Among 12 crystals that contain titanium, a crystal with a density within 0.20 g/cm³ of 4.07 g/cm³ is sought. Each candidate is calculated in turn with MS-B86bl, using VASP 6.6.1. Each candidate's mean atomic mass is known beforehand and is given here.

```
candidate         mean atomic mass (u)
TiB (Cmcm)                       29.34
SrCaTi2O6 (R3)                   31.94
TiCu7 (Fm-3m)                    61.59
TiZnO3 (R-3)                     32.25
TiPd3Si8 (Pm-3m)                 49.32
SrTiO3 (R-3)                     36.70
TiAlCuPt (F-43m)                 83.37
TiSi3O8 (Pmmm)                   21.68
Ti4W5 (P-3m1)                   123.41
TiAlNiCu (F-43m)                 49.27
Ti3Cu4 (I4/mmm)                  56.83
Ti2Pd (P4/nmm)                   67.38
```

Since earlier results for crystals that contain titanium mostly pair a higher mean atomic mass with a higher density, the candidates are chosen accordingly.

A first calculation for Ti3Cu4 gives 6.86 g/cm³. The value is too high, so we turn to TiB, whose mean atomic mass is lower at 29.34 u. Its result is 4.56 g/cm³. A straight line through the last two results puts the target at a mean atomic mass of about 23.48 u. Of the remaining candidates, TiSi3O8 comes nearest (21.68 u) and gives 4.14 g/cm³. This crystal satisfies the tolerance and is the one looked for, and the search concludes after three runs.